Which of 12 crystals of space group I-4m2 has a minimum direct gap of 0.65 eV, within 0.10 eV? The minimum direct gap is calculated with MS2 in VASP, one candidate at a time. Structures were relaxed beforehand with PBEsol.

The table gives the known mean atomic mass for every candidate.

| candidate | mean atomic mass (u) |
|---|---|
| KLiZnS2 | 35.11 |
| HfSi2GeO8 | 36.27 |
| AlIn2Sb3 | 103.65 |
| BaSrCu4O4 | 54.31 |
| BaCaCu4O4 | 49.56 |
| ZrHfSi2O8 | 37.82 |
| BaCu4PbO4 | 66.27 |
| Mg4SbNCl2 | 37.99 |
| HfSi2SnO8 | 40.11 |
| Mg4SbI2N | 60.85 |
| ZnCd2SeS2 | 72.22 |
| Al5As4P | 46.56 |

Guide for crystals of space group I-4m2, from earlier results: a higher mean atomic mass mostly comes with a smaller minimum direct gap.

The search starts with BaCaCu4O4, which gives 1.74 eV. Too high, so next is BaCu4PbO4, with its higher mean atomic mass (66.27 u). It comes out at 1.57 eV. That is too high, so a crystal with a higher mean atomic mass is next: ZnCd2SeS2, at 72.22 u. It gives 1.42 eV. Joining the last two results by a straight line points to a mean atomic mass of about 102.76 u. Among the rest, AlIn2Sb3, at 103.65 u, is closest. Its result is 0.61 eV. That matches the target of 0.65 eV, so this is the crystal sought. The search ends after four runs.